Calculations with PW91 in GPAW, made one candidate at a time, are used to find which of 12 crystals of space group R3 reaches a band gap of 1.551 eV, within 0.100 eV. The crystal structures had already been relaxed with PBEsol before these calculations were made.

Each candidate comes with a known mean atomic mass, listed here:

| candidate | mean atomic mass (u) |
|---|---|
| Li4TaNbVBiO12 | 37.68 |
| Al3Pd3PtGe | 83.49 |
| Li2TaVO6 | 34.18 |
| MgHgGeSnO6 | 51.22 |
| Sc2GaInSe6 | 74.83 |
| NbMn2FeO6 | 35.46 |
| Ni4Si3Ge | 48.96 |
| Mg3Zn3Se2S4 | 46.27 |
| Sc2GaInO6 | 37.04 |
| MgZnGe2O6 | 33.09 |
| Sc2GaInS6 | 46.68 |
| Al3GaO6 | 24.67 |

For crystals of space group R3, past results indicate that the mean atomic mass and the band gap tend to move in opposite directions. A higher mean atomic mass therefore points to a smaller band gap, which informs the next choice. The first candidate is Ni4Si3Ge, with a band gap of 0.000 eV. Too low, so we turn to a lower mean atomic mass, choosing MgZnGe2O6 (33.09 u), which gives 3.023 eV. From the last two results, the linear estimate is a mean atomic mass of about 40.82 u. Li4TaNbVBiO12 comes nearest among those not yet tried, with 37.68 u, and gives 1.517 eV. With that result, the search has found its crystal, after three runs.